### Searching arsenic-doped crystals for a given maximum gap near the Fermi level

Which of 10 arsenic-doped crystals has a maximum gap near the Fermi level of 1.3 eV, to within 0.1 eV? We calculate the maximum gap near the Fermi level for one candidate at a time, using PBE in VASP.

We start from what earlier calculations have already established, namely the change in volume per atom of each candidate, given in the table that follows.

| candidate | crystal structure | defect | change in volume (%) |
|---|---|---|---|
| AlGa2N3 | P3m1 | As-doped, cell of 36 atoms | 4.75 |
| SiO2 | P6_322 | As-doped, cell of 36 atoms | 2.17 |
| GaPO4 | I-4 | As-doped, cell of 30 atoms | 1.74 |
| MgCdS2 | R3m | As-doped, cell of 28 atoms | 1.05 |
| Cd4SeS3 | Amm2 | As-doped, cell of 32 atoms | −0.04 |
| Si3Ge | R3m | As-doped, cell of 28 atoms | −0.35 |
| AlP | zinc blende | As-doped, cell of 54 atoms | 0.44 |
| GaP | I-4m2 | As-doped, +2.4% biaxial strain in the (001) plane, cell of 32 atoms | 0.53 |
| MgCd2S3 | I-4m2 | As-doped, cell of 30 atoms | 1.00 |
| SiGe | Pmm2 | As-doped, cell of 32 atoms | 0.08 |

To guide the choice, we use what earlier results for arsenic-doped crystals show, namely that a larger change in volume per atom usually comes with a larger maximum gap near the Fermi level.

Beginning with As-doped GaP, we find 1.1 eV.

We are below the target and therefore move to a larger change in volume per atom. For As-doped MgCdS2, at 1.05 %, we find 1.3 eV.

We have therefore found the crystal we were looking for, after two runs in total.